Our goal here is a mean nearest-neighbour distance of 2.0393 Å for BiFeO3 (R3c), within 0.0007 Å. We vary the biaxial strain in the (0001) plane and calculate each setting with PBEsol in VASP. We can only run calculations at 0, +0.5, +1 and +1.5 %, so those are the settings we have to work with.

We begin with 0 %, which gives 2.0305 Å.

Right now we are too low. Here the physics helps: stretching a crystal usually moves its atoms apart. That points us to +1 %, which gives 2.0392 Å. Close enough: the result sits within the tolerance, so the search ends here.